# Screening crystals that contain lutetium for a target formation energy

Which crystal should we pick? The candidates are 15 crystals that contain lutetium. The goal is a formation energy of -3.115 eV/atom, within 0.100 eV/atom. We compute the formation energy of each candidate separately, with AM05 in SIESTA. To guide the choice, we use the mean atomic mass. It is known for all candidates, as listed below.

\begin{tabular}{lrr}
\hline
candidate & structure & mean atomic mass (u) \\
\hline
Lu2CdSiO6 & R-3 & 58.6 \\
LuGaO3 & R3c & 58.5 \\
LuYZn17 & R3m & 72.4 \\
LuAlO3 & R3c & 50.0 \\
LuNbO4 & P2/c & 55.3 \\
NaLiLu2O4 & I-4m2 & 55.5 \\
SrLuCuS3 & Cmcm & 70.4 \\
Lu2Zn17 & R-3m & 76.9 \\
LaLuNb2O8 & I-4 & 52.3 \\
LuAl2InO6 & R3 & 44.0 \\
LuScP2O8 & I-4m2 & 34.2 \\
LaLuO3 & P3m1 & 72.4 \\
LuAu & CsCl type & 186.0 \\
LuPO4 & I4\_1/amd & 45.0 \\
NaLu2AgO4 & I-4m2 & 68.1 \\
\hline
\end{tabular}

We can use a trend seen in crystals that contain lutetium. Those with a higher mean atomic mass mostly have a higher formation energy. The first candidate is Lu2CdSiO6. Its formation energy comes out at -2.722 eV/atom. Above the target, so the next candidate should have a lower mean atomic mass. LuPO4, at 45.0 u, gives -3.108 eV/atom. This crystal is the one we were looking for.